The question is which of 9 crystals of space group Cmmm that contain platinum has a Fermi velocity of 2.448 ×10⁵ m/s, within 0.100 ×10⁵ m/s. We calculate the Fermi velocity one candidate at a time, with PBEsol in GPAW 26.7.0.

The following table lists the mean nearest-neighbour distance for each candidate, taken from earlier calculations.

| candidate | mean nearest-neighbour distance (Å) |
|---|---|
| Co2NiPt | 2.53 |
| CoNiPt2 | 2.61 |
| PtIr | 2.66 |
| Ni3Pt | 2.54 |
| Fe2PdPt | 2.66 |
| PdPt3 | 2.75 |
| Mn2NiPt | 2.61 |
| Fe2NiPt | 2.57 |
| Al3Pt | 2.65 |

We are guided by earlier results for crystals of space group Cmmm that contain platinum, in which those with a larger mean nearest-neighbour distance mostly show a higher Fermi velocity.

Our first choice is Mn2NiPt. The result is 3.870 ×10⁵ m/s. Too high. The next candidate, Ni3Pt, has a smaller mean nearest-neighbour distance of 2.54 Å and gives 2.444 ×10⁵ m/s. So this is the crystal in question, and no further candidates need to be checked.